## Worked exercise: searching crystals that contain gallium for a given band gap

Our target is a band gap of 6.269 eV, with a tolerance of 0.080 eV. The candidates are 11 crystals that contain gallium. We compute their band gaps one by one with HSE06 in VASP. All crystal structures had been optimized with r2SCAN before the calculations. The following table lists the mean atomic mass of each candidate, which is known beforehand.

```
candidate    structure  mean atomic mass (u)
Ga2In5As7          R3m                    88
Sc3GaN4           R-3m                    33
Ga2InBi2As       I-4m2                   125
GaHgSe2         I4/mcm                   107
Ga6Sb3As2P          Cm                    80
Ga4Sb2AsP        P-42m                    79
GaBO3             R-3c                    26
AlGa2Sb2P         P3m1                    73
Ga2TeS          P4/mmm                    75
Ga4SbAs3            Cm                    78
GaCd2AgSeS3         Cm                    72
```

For crystals that contain gallium, earlier results link the mean atomic mass to the band gap. A higher mean atomic mass mostly comes with a smaller band gap. The search follows this trend.

The first candidate is AlGa2Sb2P. Its band gap comes out as 0.781 eV. This is too low. So we choose a crystal with a lower mean atomic mass: GaBO3, with 26 u. It gives 6.226 eV. The value matches the target within the tolerance. This crystal is the one sought, found after two runs.